### Searching films that contain indium for a target ionisation energy

Which of 10 films that contain indium has an ionisation energy of 4.997 eV, within 0.030 eV? The ionisation energy is calculated with PBE in VASP 6.6.1, one candidate at a time. Values of the band gap for all candidates, known from earlier calculations, are given here.

```
candidate            crystal structure                    film  band gap (eV)
AgInTe2(100)                   P-42_1m                   3.7 Å           0.54
In2Te3(11-20)                     R-3m                   4.3 Å           1.15
ScInO3(100)                       C2/m                   5.8 Å           1.85
InAs(110)                  zinc blende                   8.8 Å           0.78
Ga2In2SbAsN2(11-20)                  –  8 Å, Sb at the surface           0.42
In4SbAs3(11-20)                   P3m1                   6.7 Å           0.90
Ga2In3As4P(100)                   Imm2                   6.3 Å           0.38
In2SbP(11-20)                     P3m1                  13.3 Å           0.48
AlInSbN(11-20)                    P3m1                   3.9 Å           1.41
In2O3(0001)                       R-3c                   4.9 Å           1.14
```

To choose among the candidates, we use what earlier results for films that contain indium show: a larger band gap mostly comes with a higher ionisation energy.

The search starts with ScInO3(100), which gives 6.079 eV.

Because this is too high, we try AgInTe2(100), which has a smaller band gap (0.54 eV), and obtain 5.006 eV.

This crystal meets the target of 4.997 eV, and the search stops after two runs.